The question was at which share of Cd replaced by Mg the formation energy of Cd3Se2S (Cmc2_1) reaches −0.589 eV/atom, within 0.040 eV/atom. We answered it with LDA calculations in SIESTA. Runs were only possible at 0, 33.3, 66.7, 83.3 and 100 %.

Starting at 83.3 %, we obtained −1.225 eV/atom. The value fell short of the target. To find the direction, we added a run at 33.3 % and obtained −0.836 eV/atom.

The last two runs, joined by a straight line, pointed to about 2 %. The next run was at 0 %, the nearest available setting, and gave −0.579 eV/atom. It lay within the tolerance, and the search stopped there.